The question is at which biaxial strain in its plane the mean nearest-neighbour distance of PtSn2Se2S4 (single layer) reaches 2.509 Å, within 0.001 Å. I answered it with calculations using PBEsol in SIESTA. Keep in mind that calculations could only be done for -1.6, -0.8, 0, +0.8 and +1.6 %.

At 0 %, the first calculation comes out at 2.499 Å. So far the result is too low, and stretching a crystal usually moves its atoms apart. That points to +0.8 %, and running it gave 2.504 Å. From a linear estimate through the last two runs, the target should be near +1.60 %. The closest available setting, +1.6 %, gives 2.509 Å. That meets the target: +1.6 % gives 2.509 Å, after three runs.